This section looks for the biaxial strain in the (0001) plane that gives Ga2In3As3P2 (R3m) a mean nearest-neighbour distance of 2.4923 Å, allowing a tolerance of 0.0007 Å. The calculations were carried out with PBEsol in the unnamed plane-wave code. It should be said that runs could only be carried out at -0.5, 0, +0.5 and +1 %, and no intermediate settings were considered.

Starting at −0.5 % gives a value of 2.4860 Å.

It is known that stretching a crystal usually moves its atoms apart. As the result up to this point was too low, this pointed towards +0.5 %, which gave 2.4936 Å.

The results at −0.5 % and +0.5 % are on either side of the target, so 0 % was chosen next. This gives 2.4899 Å.

No setting gave a result within the tolerance. The target of 2.4923 Å lies between the results for 0 % and +0.5 %, which are neighbouring settings, but neither is close enough. The nearer of the two is +0.5 %, with 2.4936 Å, and a straight line between the two results reaches the target at about +0.32 %.